### B2SbAs (Cm): matching a target volume per atom by adjusting the strain along [100] under uniaxial stress

The question here is at which strain along [100] under uniaxial stress the volume per atom of B2SbAs (Cm) reaches 16.113 Å³, within 0.020 Å³. We answer it with r2SCAN calculations in VASP 6.6.1. Runs can be done at 0, +1, +2 and +3 %, but not at any setting in between or beyond.

At 0 %, the first result is 15.880 Å³. Physics helps here: stretching a crystal usually gives it more volume. As the current value is too low, we move to +2 %. The result is 16.107 Å³. That is close enough to the target of 16.113 Å³, so the search ends after two runs.